## Adjusting biaxial strain in the (0001) plane to reach a chosen maximum zone-centre phonon frequency without LO shift in NbSe2 (CdI2 type)

Task: set the biaxial strain in the (0001) plane so that the maximum zone-centre phonon frequency without LO shift of NbSe2 (CdI2 type) is 322.40 cm⁻¹, within 0.60 cm⁻¹. Method: PBE+D3(BJ). Program: the unnamed code. Only the settings -3, -2, -1 and 0 % can be computed.

The first run, at 0 %, gives 309.52 cm⁻¹. The first run used a setting at one end of the range. Its value was too low. Only settings on one side remain. The next run uses -2 %. It gives 318.43 cm⁻¹. A straight line through the last two runs reaches the target at about -2.9 %. The nearest available setting is -3 %. It gives 322.03 cm⁻¹. This matches 322.40 cm⁻¹ within the tolerance. The search stops after three runs.